Goal: a longitudinal speed of sound of 3.53 km/s, within 0.09 km/s, among 9 crystals that contain zinc. The longitudinal speed of sound comes from PBE+D3(BJ) calculations in CP2K, one candidate at a time.

The following table shows the mean nearest-neighbour distance of the candidates, as obtained in earlier calculations.

\begin{tabular}{lr}
\hline
candidate & mean nearest-neighbour distance (Å) \\
\hline
ZnO (rock salt) & 2.154 \\
ZnHgS2 (P6\_3mc) & 2.392 \\
Mg4ZnSe5 (I4/m) & 2.696 \\
ZnS (wurtzite) & 2.333 \\
Zn4Te3Se (P-43m) & 2.559 \\
ZnHgS2 (R3m) & 2.392 \\
LaZnCu (Imm2) & 2.757 \\
ZnGeN2 (R3m) & 1.887 \\
ZnO (zinc blende) & 1.991 \\
\hline
\end{tabular}

The choice is guided by earlier results for crystals that contain zinc. In these, crystals with a larger mean nearest-neighbour distance mostly have a lower longitudinal speed of sound.

I start with ZnHgS2 (R3m), which gives 3.90 km/s. Above target. The next choice is Zn4Te3Se, with a larger mean nearest-neighbour distance of 2.559 Å, giving 3.88 km/s. Since the value is too high, a larger mean nearest-neighbour distance is needed. Mg4ZnSe5 has 2.696 Å and gives 5.34 km/s. The result for Mg4ZnSe5 goes against the guide, so mean nearest-neighbour distance cannot be the only factor. The search continues from here. Since the value is too high, a larger mean nearest-neighbour distance is needed. LaZnCu has 2.757 Å and gives 3.52 km/s. The search is complete after four runs, since this crystal is the one that was looked for.